**MgZn3Cd2O6 (Cm): finding the biaxial strain in the (100) plane that gives the wanted density**

The task: find the biaxial strain in the (100) plane at which MgZn3Cd2O6 (Cm) has a density of 5.36 g/cm³, within 0.01 g/cm³. We use PBE in VASP for each run. The calculations can be done at -2, -1, 0, +1 and +2 %. No other settings are available.

Our first setting is 0 %. It gives 5.44 g/cm³. The last value was too high. Since stretching a crystal usually lowers its density, the right move is toward +1 %. The result there is 5.40 g/cm³.

The linear estimate from the last two runs is about +2.0 %. The nearest setting is +2 %. There we get 5.36 g/cm³. Good, that is within the tolerance. No more runs are needed.